The question was which of 8 crystals of space group P3m1 that contain germanium has a band gap of 0.6 eV, to within 0.1 eV. I calculated the band gap for one candidate at a time with PW91 in PySCF 2.15.1. These calculations start from structures relaxed earlier with PBEsol.

The mean atomic mass of every candidate is already known and is listed below.

\begin{tabular}{lr}
\hline
candidate & mean atomic mass (u) \\
\hline
Si5Ge & 36 \\
YbGeP2 & 77 \\
Si3Ge2C & 40 \\
SiGe2Pb & 95 \\
Si3Ge5 & 56 \\
SiGe & 50 \\
SiGe2Sn & 73 \\
Si3GeC4 & 26 \\
\hline
\end{tabular}

Earlier results for crystals of space group P3m1 that contain germanium show that those with a higher mean atomic mass mostly have a smaller band gap, and I used that to guide the choice. I started with SiGe, which came out at 0.4 eV. That is too low, so the next candidate had a lower mean atomic mass: Si5Ge, at 36 u. It gave 0.6 eV. So this is the crystal in question, and the search ended after two runs.